Biaxial strain in the (0001) plane as a control on the volume per atom of AlN (wurtzite)

We ask at which biaxial strain in the (0001) plane the volume per atom of AlN (wurtzite) reaches 10.296 Å³, within 0.020 Å³, and answer this with r2SCAN calculations in the unnamed code. Calculations are available only at the following settings: -0.75, 0, +0.75 and +1.5 %.

We begin at 0 %, where the calculation yields 10.403 Å³. The current value is too high, and the physics offers a clear guide here: stretching a crystal usually gives it more volume. Following this, the search turns to -0.75 %, where the value is 10.289 Å³.

That result is close enough to the target, so no further runs are needed. In total the search took two runs. An interpolation between the runs places the exact value of 10.296 Å³ near -0.704 %.